### Exercise: searching crystals that contain phosphorus for a wanted effective electron mass

The task is to find, among 13 crystals that contain phosphorus, a crystal whose effective electron mass is 0.41 mₑ. A deviation of 0.02 mₑ is allowed. The calculations use mBJ in VASP, one crystal after another. Structure relaxation was done earlier, with PBEsol. We already know the band gap of every candidate from earlier calculations. The values are as follows.

```
candidate,band gap (eV)
InPN2O (Cm),3.478
Al3As2P (P3m1),2.116
AlBP2 (P3m1),1.088
Al5SbAsP3 (Pm),1.292
Al3InAs2P2 (Pmm2),1.855
Ga2InP3 (R3),1.940
Li2NbPO6 (R3),4.377
Ga3As2P (P3m1),1.877
AlInP2 (P3m1),2.206
In3As2P (P3m1),0.833
AlGa3In2P6 (Cm),2.054
GaInP2N4O2 (P1),4.094
In4SbAs2P (P-42m),0.464
```

For crystals that contain phosphorus, earlier results link the two properties: a larger band gap mostly comes with a larger effective electron mass. This tells us which candidate to try.

The search begins with In3As2P, which gives 0.07 mₑ.

We are too low. A crystal with a larger band gap should help. Al5SbAsP3 has 1.292 eV and gives 0.33 mₑ.

This is too low. So we pick a crystal with a larger band gap: Ga3As2P, with 1.877 eV. It gives 0.15 mₑ.

For Ga3As2P the value moved the wrong way. The rule of thumb fails here. The band gap alone does not decide the result. We continue. We are too low. A crystal with a larger band gap should help. AlInP2 has 2.206 eV and gives 0.42 mₑ.

The search ends here, since this crystal is the one we looked for.